The goal was to identify which of 15 crystals of the Cu3Au type that contain copper has a volume per atom of 17.187 Å³ to within 0.600 Å³. For this purpose, the volume per atom was calculated with PBE in the unnamed code, one candidate after another. The known values of the mean atomic mass for the candidates are collected in the following table.

```
candidate  mean atomic mass (u)
Cu3Re                     94.21
Cu3S                      55.67
CuSb3                    107.21
CaCu3                     57.68
CuW3                     153.77
RbCu3                     69.03
Cu3Te                     79.56
BaCu3                     81.99
Mn3Cu                     57.09
Cs3Cu                    115.57
Al3Cu                     36.12
Cu3I                      79.38
Tl3Cu                    169.17
Hf3Cu                    149.75
CuO3                      27.89
```

The choice of candidates was guided by earlier results for crystals of the Cu3Au type that contain copper, in which a higher mean atomic mass mostly goes together with a larger volume per atom. The first candidate, RbCu3, gives a volume per atom of 20.428 Å³. This is above the target, so we turned to a crystal with a lower mean atomic mass, namely CaCu3 (57.68 u), which gives 16.809 Å³. Its value matches the target of 17.187 Å³ within the tolerance, so this is the crystal that was sought.